# Searching over strain along [010] under uniaxial stress for a target transverse strain in TiTa3Si8 (C222)

Our question: at what strain along [010] under uniaxial stress does the transverse strain of TiTa3Si8 (C222) reach 0.32 %, within 0.06 %? We answer it with MACE-MPA-0 calculations in MACE 0.3.16. The available settings are -2.4, -1.2, +1.2 and +2.4 %. No values in between can be computed here.

We start at +2.4 %. The result is -0.58 %. So far the value is too low. Since a crystal that is stretched in one direction usually shrinks across it, the search moves to -1.2 %. That run gives 0.33 %.

That is within the tolerance, so the search ends. If we interpolate between runs, the exact value of 0.32 % falls at about -1.16 %.